## Finding the biaxial strain in the (001) plane at which KNiPS4 (P4_2/mnm) reaches a given volume per atom

At which biaxial strain in the (001) plane does the volume per atom of KNiPS4 (P4_2/mnm) come to 29.2 Å³, to within 0.1 Å³? We answer this question with PET-OMat-S calculations in UPET. Only the settings 0, +1, +2 and +3 % may be used for runs. Intermediate values are not accessible.

The calculation at 0 %, our starting point, gives 28.1 Å³. We know from physics that stretching a crystal usually gives it more volume. With the present value too low, the appropriate next setting is +2 %, and the calculation there gives 28.8 Å³. From a linear estimate based on the last two runs, the target should be reached at about +3.1 %. The run at +3 %, the nearest possible setting, gives 29.2 Å³. The result therefore meets the target within the tolerance. In total, three runs were needed.